The question is at which biaxial strain in the (010) plane the strain normal to the plane of SbSBr (Pnma) reaches 0.8 %, within 0.1 %. Calculations with PBE+D3(BJ) in VASP provide the answer. Calculations are available only at -2, -1, +1 and +2 %, so the search is confined to these settings.

A first run at +2 % produces -0.7 %.
Because a crystal that is stretched in a plane usually gets thinner across it, a result that is too low points to the side of the range where -1 % lies, and the run at that setting gave 0.5 %.
Drawing a straight line through the last two points suggests a setting of about -1.8 %. The calculation at -2 %, the nearest possible value, gives 1.0 %.
The search ended without a suitable setting. The target of 0.8 % lies between the results for the neighbouring settings -2 % and -1 %, but neither comes within the tolerance. The closer of the two is -2 %, with 1.0 %, and a straight line between the two results reaches the target at about -1.6 %.

The following table gathers all of the runs described above, arranged in the order in which they were made.

| strain (%) | normal strain (%) |
|---|---|
| 2 | -0.7 |
| -1 | 0.5 |
| -2 | 1.0 |